Pressure and the change in volume per atom of Cu (fcc)

The pressure is sought at which the change in volume per atom of Cu (fcc) comes to -2.8 %, within 0.2 %. The change in volume per atom is calculated with PBEsol in VASP 6.6.1. Only the settings 2.5, 5, 7.5 and 10 GPa are available for calculation.

First result, at 7.5 GPa, is -4.0 %. The result falls short of the target. To find the direction, a second run is made at 10 GPa, giving -5.1 %. The last two runs, joined by a straight line, put the target near 4.8 GPa. Run at 5 GPa, the closest available: -2.8 %. The result lies within the tolerance around the target -2.8 %. The search stops after three runs.

The following table gives every run above, in chronological order.

| pressure (GPa) | change in volume (%) |
|---|---|
| 7.5 | -4.0 |
| 10 | -5.1 |
| 5 | -2.8 |